The question addressed here is at which biaxial strain in the (0001) plane the mean nearest-neighbour distance of Sr2CaO3 (P-3m1) comes to 2.5142 Å within 0.0030 Å. Calculations with PBE in GPAW 26.7.0 provide the answer. Calculations are available only at the settings -2.4, -1.2, 0, +1.2 and +2.4 %.

The first run, at -2.4 %, gives 2.4988 Å.

The value obtained so far is too low. Since stretching a crystal usually moves its atoms apart, the next run uses -1.2 %, which gives 2.5133 Å.

The result therefore matches the target of 2.5142 Å within the tolerance, and no further runs are needed.